The task is to find, among 13 crystals of four elements, one whose mean nearest-neighbour distance equals 2.24 Å to within 0.04 Å. Candidates are calculated one after another with MACE-MPA-0, using MACE 0.3.16.

The candidates are listed below together with their mean atomic mass, which is known beforehand.

```
candidate,structure,mean atomic mass (u)
MgAgAsS3,Cc,50.55
Sr2MgBiO6,Fm-3m,50.45
ZrTaSiGe,Pmmm,93.22
CrFeSiGe,P2_1,52.14
SrHf2PbO6,P4/mmm,74.78
MgZnCd2Se4,I-4,78.80
In2AgAuO4,P-6m2,74.81
CaMnC2O6,R-3,21.50
BaSnSeO2,P4/mmm,73.40
InBPN,Pmc2_1,42.65
Ti2NiSi2Ge,C2,47.20
TlCuC2O6,R-3,38.79
AlGaIn2As4,Pm,78.25
```

Previous results for crystals of four elements reveal that the mean atomic mass and the mean nearest-neighbour distance tend to rise together, those with a higher mean atomic mass mostly having a larger mean nearest-neighbour distance. This helps to narrow the search.

For InBPN, the first crystal examined, the result is 1.87 Å.

The last result lies below the target, which points to a crystal with a higher mean atomic mass. CrFeSiGe, at 52.14 u, produces 2.33 Å.

Linear estimation gives a mean atomic mass of about 50.28 u for the target. Among the candidates left, Sr2MgBiO6 lies nearest at 50.45 u, and its result is 2.23 Å.

That matches the target of 2.24 Å, so this crystal is the one being looked for.